## Picking one of the crystals that contain ruthenium by its formation energy

Here is our question. Which of 11 crystals that contain ruthenium has a formation energy of -1.896 eV/atom, within 0.070 eV/atom? We calculate the formation energy for one candidate at a time, using SevenNet-l3i5 in SevenNet. We already know the mean nearest-neighbour distance for every candidate from earlier calculations. Here they are.

```
candidate      structure  mean nearest-neighbour distance (Å)
YRu2P2            I4/mmm                                 2.51
SrRuO3              Imma                                 2.11
TiRuO3               R3c                                 1.98
TaRuCN            P6_3mc                                 2.05
BaCaInRuO6         F-43m                                 2.17
RuPbO3          P6_3/mmc                                 2.16
ZnRu2Ge           P4/mmm                                 2.62
Sr2RuSnO6           C2/m                                 2.13
Ni2PtRuSi4            Pm                                 2.35
RuSiGe      half-Heusler                                 2.51
InPtRuSb              Cm                                 2.71
```

We can use earlier results for crystals that contain ruthenium. In these, a larger mean nearest-neighbour distance usually comes with a higher formation energy. So the mean nearest-neighbour distance helps us choose.

1. First we calculate InPtRuSb. The result is -0.243 eV/atom.
2. This result is too high. So we pick a crystal with a smaller mean nearest-neighbour distance. We choose RuPbO3, whose mean nearest-neighbour distance is 2.16 Å. It gives -0.919 eV/atom.
3. The value lies above the target. The next candidate should have a smaller mean nearest-neighbour distance. TiRuO3 has 1.98 Å, and it gives -1.890 eV/atom.

That is a match. The crystal meets the target of -1.896 eV/atom, and the search ends after three runs.